To find where the volume per atom of In4SbAsP2 (Pm) comes to 24.3 Å³, within 0.3 Å³, we vary the share of In replaced by Al and calculate each setting with PET-OMat-S+D3(BJ) in UPET. Each candidate setting must come from this list: 0, 25, 50, 75 and 100 %.

The search opens at 25 % with a result of 27.0 Å³. Too high. To find the direction, we add a run at 0 % and obtain 28.6 Å³. Fitting a straight line to the last two runs, we expect the target at about 67 %. The run at 75 %, the nearest setting, returns 24.2 Å³. This result lies close enough to the target of 24.3 Å³, and the search ends after three runs.